Looking through films with (010) faces for the right band gap

To find which of 12 films with (010) faces reaches a band gap of 1.21 eV (within 0.10 eV), I calculated candidates one after the other using PBEsol in Quantum ESPRESSO.

Here is the mean nearest-neighbour distance for each candidate, taken from earlier calculations:

| candidate | crystal structure | film | mean nearest-neighbour distance (Å) |
|---|---|---|---|
| TaNbP2(010) | Pmm2 | 5.0 Å | 2.436 |
| PtI2(010) | P2_1/c | 8.5 Å | 2.587 |
| Sc3AlInN5(010) | Imm2 | 6.7 Å | 2.155 |
| Zr2HfCN2(010) | Imm2 | 9.1 Å | 2.194 |
| FeCo2Ru(010) | – | 8 Å, Ru at the surface | 2.400 |
| ZrHfCN(010) | P2_1/m | 8.1 Å | 2.183 |
| HfMoSi(010) | Pnma | 6.9 Å | 2.554 |
| CaC2(010) | C2/c | 4.1 Å | 1.648 |
| Li2TaNbO6(010) | Amm2 | 13.1 Å | 1.884 |
| K3S2Cl3O7(010) | – | 8 Å, S at the surface | 1.800 |
| ZrTiO4(010) | P2_1/m | 3.6 Å | 1.879 |
| Sr2PdO3(010) | Immm | 4.0 Å | 2.127 |

To choose, I relied on what earlier results show for films with (010) faces: where the mean nearest-neighbour distance is larger, the band gap is mostly smaller.

First up was Li2TaNbO6(010), with a result of 3.40 eV. The value was above the target. Going to a larger mean nearest-neighbour distance meant FeCo2Ru(010), at 2.400 Å, which gave 0.00 eV. Drawing a straight line through the last two points suggests a mean nearest-neighbour distance of roughly 2.216 Å. The closest remaining candidate is Zr2HfCN2(010), at 2.194 Å, which gave 0.00 eV. The value was below the target. Going to a smaller mean nearest-neighbour distance meant Sr2PdO3(010), at 2.127 Å, which gave 0.63 eV. The search has come to an end without a match. Going by the results so far and the rule that guided the search, the crystal we want should have a mean nearest-neighbour distance between 1.884 Å and 2.127 Å, but none of the untried candidates falls in that range. The closest I got was Sr2PdO3(010), at 0.63 eV.